Using the unnamed code with HISS, the workflow calculates the ionisation energy of 10 films with (11-20) faces one by one until it finds a value of 6.0 eV, within 0.2 eV. The geometries entering the workflow had already been relaxed using r2SCAN, not the method of the property calculations. Each candidate's band gap has been calculated before, and the table below summarizes these results.

```
candidate          crystal structure    film  band gap (eV)
Ga4BSb2As3(11-20)                R3m   8.0 Å          1.329
MgZn2N2(11-20)                 P-3m1   6.6 Å          2.314
Ca2SF2(11-20)                  P-3m1   9.7 Å          4.296
Al3GaP2N2(11-20)                P3m1   7.0 Å          2.789
ZnMoN2(11-20)               P6_3/mmc   7.2 Å          1.117
MnNiF6(11-20)                    R-3   4.9 Å          3.240
PbTe(11-20)                NiAs type  11.2 Å          0.363
CuSiAsS(11-20)                   R3m   7.5 Å          1.521
Al3InBAs5(11-20)                 R3m   5.9 Å          0.787
GaInF6(11-20)                    R-3   5.2 Å          7.276
```

In earlier results for films with (11-20) faces, crystals whose band gap is larger mostly have an ionisation energy that is higher, which serves as a guide for the selection. The first calculation, for PbTe(11-20), yields 4.7 eV. The result falls short of the target, so the search moves to Ga4BSb2As3(11-20), whose band gap of 1.329 eV is larger. It gives 5.3 eV. The linear estimate from the last two results is a band gap of about 2.456 eV. Among those left, MgZn2N2(11-20) lies closest (2.314 eV) and gives 5.3 eV. Since the result lies below the target, a crystal with a larger band gap is taken next: Al3GaP2N2(11-20), at 2.789 eV, which gives 6.1 eV. With this value the crystal meets the requirement, and no further candidates need to be calculated.